The aim is to find, among 17 crystals of three elements, one with a mean nearest-neighbour distance of 2.6169 Å, within 0.0400 Å. Candidates are calculated one by one with r2SCAN+rVV10 in VASP 6.6.1.

Candidates with their known mean atomic mass:

```
candidate                  mean atomic mass (u)
CsPbI3 (cubic perovskite)                144.16
CaAg2S2 (P-3m1)                           63.99
PbHCl2 (P2_1/c)                           69.78
YAuH4 (Cmmm)                              48.32
Sc2Ge2Te5 (P-3m1)                         97.02
ZrMoS4 (P-6m2)                            52.57
PtSn3Se8 (P-3m1)                          98.58
LaNi2Ge2 (I4/mmm)                         80.31
LiZnN (half-Heusler)                      28.78
CdPbSe2 (Cm)                             119.39
ScAgBr4 (P2/m)                            78.74
BaTaO3 (cubic perovskite)                 73.26
B3SbN2 (P-6m2)                            30.37
Ru4Si3Ge (R3)                             70.15
Zr2SN2 (P-3m1)                            48.50
AlBN2 (Cm)                                16.45
Ti3TaSi4 (Pmmm)                           54.61
```

In earlier results for crystals of three elements, mean atomic mass and mean nearest-neighbour distance mostly rise together. A candidate with a higher mean atomic mass is therefore expected to have a larger mean nearest-neighbour distance.

The search starts with ZrMoS4, which gives 2.4922 Å. Too low. Next comes CaAg2S2, with a higher mean atomic mass of 63.99 u. Result: 2.6694 Å. The last two results, joined by a straight line, reach the target at a mean atomic mass of about 60.61 u. Of those left, Ti3TaSi4 (54.61 u) is closest. It gives 2.5941 Å. This is the crystal that was looked for, so the search ends.